### Picking a crystal by its formation energy among crystals that contain tungsten

Out of 16 crystals that contain tungsten, we want the one with a formation energy of −0.58 eV/atom, within 0.02 eV/atom. Candidates are calculated in turn with PBE+D3(BJ), using the unnamed plane-wave code.

Earlier calculations provide the volume per atom for every candidate, listed in the following table.

| candidate | volume per atom (Å³) |
|---|---|
| NbW3S8 (Cmcm) | 17.63 |
| W4Se3S5 (P3m1) | 18.29 |
| VW3Te4S4 (Pm) | 21.16 |
| Ti3WMo2Se12 (P-62m) | 20.35 |
| V2W2Te3S5 (Cm) | 19.31 |
| Nb2W2Se7S (P3m1) | 20.17 |
| NbWMo2S8 (Imm2) | 17.60 |
| NbW3Se6S2 (Cm) | 19.50 |
| W4Se7S (Pm) | 19.55 |
| Nb3WTe3S5 (Cm) | 20.87 |
| Ta3WSeS7 (P3m1) | 18.49 |
| TaWTe2S2 (P3m1) | 21.28 |
| Re2WMo2S10 (Cm) | 17.34 |
| W3MoS4O4 (Cm) | 14.70 |
| VWS4 (P-6m2) | 16.95 |
| W3MoS6O2 (Cm) | 16.32 |

The choice follows a trend seen for crystals that contain tungsten. Earlier results show that a larger volume per atom mostly comes with a higher formation energy.

Starting with Re2WMo2S10, we get −0.78 eV/atom.

The result falls short, so we pick V2W2Te3S5, whose volume per atom is larger at 19.31 Å³. We get −0.66 eV/atom.

A linear estimate through the last two points suggests a volume per atom near 20.62 Å³. Nb3WTe3S5, with 20.87 Å³, is the nearest candidate left, and it gives −0.83 eV/atom.

The result for Nb3WTe3S5 moved away from the target, against the rule of thumb, so volume per atom is not all that counts. We continue. Since that is too low, we choose TaWTe2S2, with a larger volume per atom of 21.28 Å³, and obtain −0.58 eV/atom.

That matches the target −0.58 eV/atom within the tolerance, so this is the crystal we wanted.